### Progress report: pressure and the mean nearest-neighbour distance of GaN (wurtzite)

For GaN (wurtzite), I want to know at which pressure the mean nearest-neighbour distance equals 1.946 Å to within 0.001 Å. I run LAMMPS with Stillinger-Weber at a series of settings to find out. Runs are possible only at 0, 2.5, 5 and 7.5 GPa, so the answer has to come from these settings.

My first calculation was at 0 GPa. The result is 1.954 Å. The value so far was too high. Since pressure usually brings the atoms closer together, I moved to 2.5 GPa, on the side this points to, and obtained 1.946 Å. With that, the target of 1.946 Å is met within the tolerance, after two runs in total.